Matching a wanted linear thermal expansion coefficient at 300 K within crystals of space group Immm

Among 12 crystals of space group Immm, we look for a linear thermal expansion coefficient at 300 K of 9.49 ×10⁻⁶/K within 0.40 ×10⁻⁶/K, calculating one candidate after another with PBEsol in VASP.

For each candidate, the Debye temperature is known from earlier calculations and is shown below.

```
candidate  elastic Debye temperature (K)
Mg3ZnF8                           535.83
Mg5Se4S                           416.64
Ca2CdPd2                          248.48
NaO                               454.67
Ca2AgPd2                          246.40
Ca5Se4S                           353.33
WGe3O8                            634.43
ZrTa2C3                           626.68
Pt2W                              367.94
Ge3SnO8                           639.45
ZrTi2C3                           819.04
Ca2MgPd2                          279.63
```

For crystals of space group Immm, earlier results link a higher Debye temperature to a smaller linear thermal expansion coefficient at 300 K in most cases. Candidates are picked with this in mind.

First, ZrTi2C3: the result is 5.86 ×10⁻⁶/K.

The result falls short of the target. We move to a lower Debye temperature and take WGe3O8 (634.43 K), which yields 7.99 ×10⁻⁶/K.

A linear estimate from the last two results gives a Debye temperature of about 504.42 K. The closest remaining candidate is Mg3ZnF8, at 535.83 K, which yields 9.55 ×10⁻⁶/K.

With this, the crystal that was looked for is found.